Adjustment of strain along [0001] under uniaxial stress to set the mean nearest-neighbour distance of Hf3NbFe8 (P3m1)

The aim was to find the strain along [0001] under uniaxial stress at which the mean nearest-neighbour distance of Hf3NbFe8 (P3m1) reached 2.5783 Å, within 0.0006 Å. This was answered with PBE calculations in VASP. The set of settings was fixed in advance at -1.6, -0.8, 0, +0.8 and +1.6 %, so runs could be made at these values only.

The first run, at 0 %, gave 2.5739 Å.
The next setting, +0.8 %, was chosen on the side indicated by the fact that stretching a crystal usually moves its atoms apart, as the value so far was too low. It gave 2.5766 Å.
A linear estimate from the last two runs put the target at about +1.30 %. The run was made at +1.6 %, the nearest available, and gave 2.5780 Å.
That met the target of 2.5783 Å within the tolerance, so the search stopped.